## A crystal with a chosen ionisation energy among films that contain barium

Finding which of the 10 films that contain barium has an ionisation energy of 6.5 eV, within 0.1 eV, meant calculating the candidates one after the other, which I did with r2SCAN in VASP 6.6.1. The geometries come from an earlier relaxation with PBE, not from these calculations. The table below lists the band gap of each candidate, taken from earlier calculations.

```json
[
  {"candidate": "BaFe2P2O8(100)", "crystal structure": "P-1", "film": "8.1 Å", "band gap (eV)": 0.7},
  {"candidate": "BaAgO2(001)", "crystal structure": "–", "film": "9 Å, Ba at the surface", "band gap (eV)": 1.0},
  {"candidate": "Ba2YTaO6(110)", "crystal structure": "Fm-3m", "film": "12.0 Å", "band gap (eV)": 2.9},
  {"candidate": "BaSe(110)", "crystal structure": "rock salt", "film": "9.4 Å", "band gap (eV)": 2.3},
  {"candidate": "BaF2(111)", "crystal structure": "fluorite", "film": "14.5 Å", "band gap (eV)": 6.9},
  {"candidate": "BaCl2(110)", "crystal structure": "fluorite", "film": "15.5 Å", "band gap (eV)": 5.5},
  {"candidate": "Ba2PbO4(001)", "crystal structure": "I4/mmm", "film": "20.1 Å", "band gap (eV)": 1.5},
  {"candidate": "Ba2AgSb(110)", "crystal structure": "Heusler", "film": "14.8 Å", "band gap (eV)": 0.4},
  {"candidate": "Ba2CaMoO6(110)", "crystal structure": "Fm-3m", "film": "9.0 Å", "band gap (eV)": 2.2},
  {"candidate": "BaSeS(010)", "crystal structure": "Cc", "film": "4.9 Å", "band gap (eV)": 2.0}
]
```

Among films that contain barium, a larger band gap has mostly gone with a higher ionisation energy in earlier results, which helped decide which candidate to try.

To begin with I took BaSe(110), which gave 4.1 eV.

This was too low, which called for a larger band gap. I chose BaCl2(110) at 5.5 eV, and the result was 6.5 eV.

This is therefore the crystal the search was meant to find, reached after two runs.